## Dependence of the shear modulus of VW2Si6 (C2/m) on share of Si replaced by Ge

This section determines the share of Si replaced by Ge at which the shear modulus of VW2Si6 (C2/m) reaches 139 GPa, within 2 GPa. The question is answered by calculations with MACE-MPA-0 in MACE. Results can be obtained at 33.3, 50, 83.3 and 100 %, and at no other settings.

The search begins at 100 %, where the result is 122 GPa. At the limit of the range the value obtained was lower than required. The search therefore moves inward to 83.3 %, for which the calculation gives 128 GPa. A straight line fitted to the last two values meets the target at approximately 53 %. The run at 50 %, the setting closest to this estimate, returns 139 GPa. This agrees with the target within the tolerance, so no further calculation is required.